**Selecting among crystals that contain copper a crystal with a chosen mean nearest-neighbour distance**

The task is to find, among 14 crystals that contain copper, a crystal whose mean nearest-neighbour distance is 2.1150 Å, allowing a deviation of 0.0200 Å. We calculate the candidates one after another with LDA in SIESTA. For every candidate the mean atomic mass is already known, as listed in the following table.

```
candidate           mean atomic mass (u)
CdCu2SiTe4 (I-42m)                  97.2
AlCoCuIr (P3m1)                     85.4
Nb2Al3CuRu4 (Amm2)                  73.5
CuAgBr2 (P3m1)                      82.8
NiCu2O4 (I4_1/a)                    35.7
CuAuSn (I4/mmm)                    126.4
In2CuAgTe2Se2 (C2)                 101.8
NiCu2Ag (P4/mmm)                    73.4
Al2CuAg (P2/m)                      56.3
CaCuSn2O4 (P4mm)                    50.6
HfCu (CsCl type)                   121.0
AlCuRu2 (I-4m2)                     73.2
Ni2Cu3 (C2/m)                       61.6
Zn3CuSn2 (Pmm2)                     82.9
```

Within crystals that contain copper, earlier results show that the mean nearest-neighbour distance is mostly larger when the mean atomic mass is higher. This observation guides the choice that follows. For the first run we choose AlCuRu2, and obtain 2.6040 Å. We are above the target, so we look for a lower mean atomic mass. The choice falls on NiCu2O4, with 35.7 u, which gives 1.8434 Å. The last two results define a straight line, which reaches the target at a mean atomic mass of approximately 49.1 u. The remaining candidate nearest to this is CaCuSn2O4, with 50.6 u, and it gives 2.1020 Å. This crystal therefore meets the target of 2.1150 Å, and the search is complete. It took three runs.